Among 10 crystals that contain selenium, one with a band gap of 0.75 eV to within 0.03 eV is sought. Each candidate in turn is calculated with PBE+D3 in CP2K 2026.2. Before these calculations, the structures were relaxed with PBE+D3(BJ).

The following table gives the known mean atomic mass of every candidate.

```
candidate          mean atomic mass (u)
As2Se3S11 (P-1)                      46
AlAgSeO (R3m)                        57
Ga2SeS (Cm)                          63
In4Se3S (P3m1)                       91
GaSe (P-6m2)                         74
GaIn3Se4 (Pm)                        91
Ga3InSe4 (P3m1)                      80
Ga2Sb4Te3Se6 (Cm)                    99
GaInSe2 (P3m1)                       86
AuSe (C2/m)                         138
```

Among crystals that contain selenium, a higher mean atomic mass has mostly gone together with a smaller band gap in earlier results, and the choice of candidates follows this trend.

1. First, AlAgSeO is calculated. Its band gap comes out as 0.00 eV.
2. Too low a result calls for a lower mean atomic mass. The choice falls on As2Se3S11, whose mean atomic mass is 46 u, and it gives 0.74 eV.

The result agrees with 0.75 eV within the tolerance, which identifies this crystal as the one sought.